### Dependence of the density of Al5CoNi3Ru (Amm2) on share of Ni replaced by Pt

Calculations with PET-OMat-S, performed in UPET 0.3.1, were used to establish at which share of Ni replaced by Pt the density of Al5CoNi3Ru (Amm2) came to 6.39 g/cm³ within a tolerance of 0.20 g/cm³. No settings other than 0, 33.3, 66.7 and 100 % could be used for the runs.

The first run, at 100 %, gave 10.56 g/cm³. Because the opening run sat at an extreme of the range and its result exceeded the target, the search continued from the one side left open. Setting 33.3 % was tried next and yielded 7.86 g/cm³. Since the last step had not gone far enough, the next run was made beyond it, at 0 %, yielding 6.36 g/cm³. This met the target of 6.39 g/cm³ within the tolerance, and no further runs were made. Exactly 6.39 g/cm³ would be reached, by interpolation between the runs, at about 0.7 %.